At what thickness of a film with (11-20) faces does the minimum direct gap of Be2CdHgS4 (P3m1) reach 1.569 eV, within 0.050 eV? This is determined by calculations with PBEsol in GPAW. Calculations are possible at 3.7, 5.6, 7.5 and 9.3 Å and at no other settings.

The first run, at 7.5 Å, gives 1.843 eV. The result exceeds the target. To find which way to go, a further run is made at 9.3 Å, which gives 1.596 eV. This agrees with the target of 1.569 eV within the tolerance. The search stops.